The volume per atom should be 26.8 Å³, within 0.8 Å³. Candidates: 11 crystals of space group Cmc2_1, calculated in turn with LDA in SIESTA 5.4.2.

Already available for all candidates is the mean atomic mass:

```
candidate   mean atomic mass (u)
Li2SiO3                       15
MgCd2TeSe2                    89
Cd3Se2S                       88
Ba2PbP2                      109
GaCuO2                        41
In3BN4                        51
Ga3As2N                       62
Si2N2O                        20
Mg3Se2S                       44
Ba2PbAs2                     126
MgZn2TeSe2                    73
```

Among crystals of space group Cmc2_1, a higher mean atomic mass has mostly gone with a larger volume per atom in earlier results. The search uses this to pick candidates. Starting with Li2SiO3: 9.4 Å³. Below target. Next is MgCd2TeSe2, with a higher mean atomic mass of 89 u: 28.3 Å³. A linear estimate puts the target at a mean atomic mass of about 83 u. Cd3Se2S comes nearest with 88 u and yields 26.3 Å³. The result is close enough to 26.8 Å³, and the search ends with this crystal.